The task is to find, among 11 crystals that contain carbon, one whose shear modulus equals 63.19 GPa within 4.00 GPa. Each candidate is calculated in turn with SIESTA at the AM05 level.

The table below lists the candidates together with their volume per atom, as obtained in earlier calculations.

| candidate | volume per atom (Å³) |
|---|---|
| ZrC (rock salt) | 12.7 |
| Ta3MoC4 (Pm-3m) | 10.7 |
| TaNbC2 (P4/mmm) | 10.9 |
| TiC (rock salt) | 9.9 |
| MoC (rock salt) | 10.2 |
| NbC (rock salt) | 11.0 |
| VC (rock salt) | 8.7 |
| Zr2BC (R-3m) | 13.5 |
| TaMoC2 (P4/mmm) | 10.5 |
| SiCO4 (F-43m) | 13.6 |
| HfC (rock salt) | 12.2 |

Among crystals that contain carbon, those with a larger volume per atom have mostly been found to have a lower shear modulus. The choice is guided accordingly.

1. The first crystal calculated is HfC, with a shear modulus of 194.48 GPa.
2. As the value lies above the target, Zr2BC is selected, having a larger volume per atom of 13.5 Å³. It gives 117.66 GPa.
3. Since the result is too high, a larger volume per atom is required. The candidate SiCO4 (13.6 Å³) gives 60.44 GPa.

This is the crystal that was sought, and the search ends after three runs.